The aim was to find the biaxial strain in the (001) plane at which the mean nearest-neighbour distance of SrTi2PbO6 (P4/mmm) reached 2.1095 Å, within 0.0030 Å. This was determined by calculations with MACE-MPA-0 in MACE. No settings other than -3, -2, -1 and 0 % could be used for the runs.

The first run, at -1 %, gave 2.1281 Å. The current value was too high, and because stretching a crystal usually moves its atoms apart, the search turned to the side this implied. At -2 % the result was 2.1150 Å.

Continuing in the same direction, the next calculation was carried out at -3 % and gave 2.1009 Å. Although the settings -3 % and -2 % were neighbours whose results enclosed the target of 2.1095 Å, neither result fell within the tolerance. The nearest value, 2.1150 Å, came from -2 %. A linear estimate between the two put the target at about -2.4 %.

The following table records every run in the sequence in which it was carried out.

| strain (%) | mean nearest-neighbour distance (Å) |
|---|---|
| -1 | 2.1281 |
| -2 | 2.1150 |
| -3 | 2.1009 |